**Searching crystals of three elements for a wanted band gap**

Which of 15 crystals of three elements has a band gap of 10.163 eV, within 0.300 eV? The band gap is calculated with HSE06+D3(BJ) in the unnamed plane-wave code, one candidate at a time. Structures were not relaxed with the method used here but earlier, with PBEsol.

The following table gives the mean atomic mass, which is known in advance for all candidates:

```
candidate          mean atomic mass (u)
Ga3In2As5 (C2)                    81.34
HfBeSi (P6_3/mmc)                 71.86
Lu3InN4 (C2/m)                    86.97
AlIn2N3 (Cmc2_1)                  49.77
TaTeS (F-43m)                    113.54
LiTaO3 (R-3c)                     47.18
K4Se5S (Cm)                       58.33
LaNbO4 (P-4m2)                    49.30
Cu3AgO2 (R-3m)                    55.08
Sc3GaN4 (R-3m)                    32.58
SiGeO4 (C222_1)                   27.45
NaLi4F5 (I4/mmm)                  14.57
LaHo3N4 (Pm-3m)                   86.22
TiGeO4 (Pmmm)                     30.75
TiSiC2 (R3m)                      24.99
```

In earlier results for crystals of three elements, crystals with a higher mean atomic mass mostly show a smaller band gap. That is the rule used here to select candidates.

We start with LaHo3N4. Its band gap comes out as 0.240 eV. With the value below the target, NaLi4F5 is chosen for its lower mean atomic mass of 14.57 u. It yields 10.242 eV. The search among the candidates therefore ends with this crystal, whose result lies within the tolerance.